### Screening crystals of space group R-3m for a target effective electron mass

Using rSCAN in VASP 6.6.1, I went through 9 crystals of space group R-3m one at a time to find one with an effective electron mass of 0.618 mₑ, allowing 0.010 mₑ.

For each candidate, the band gap from earlier calculations is shown in the table.

| candidate | band gap (eV) |
|---|---|
| Ba2SbCl | 1.111 |
| ZrGeO4 | 2.006 |
| Ba2AsCl | 1.361 |
| KLaTe2 | 1.966 |
| ZrHfO4 | 3.963 |
| RbTaN2 | 1.310 |
| KLaO2 | 4.236 |
| KLaS2 | 3.004 |
| NaTaN2 | 1.597 |

Among crystals of space group R-3m, earlier results showed band gap and effective electron mass mostly rising together: a larger band gap usually meant a larger effective electron mass. This guided the choice.

1. First I calculated RbTaN2. Its effective electron mass was 0.468 mₑ.
2. Too low, so I moved to a larger band gap and tried ZrGeO4, whose band gap is 2.006 eV. The result was 0.624 mₑ.

That was within the tolerance of the target, so this crystal was the one I was looking for.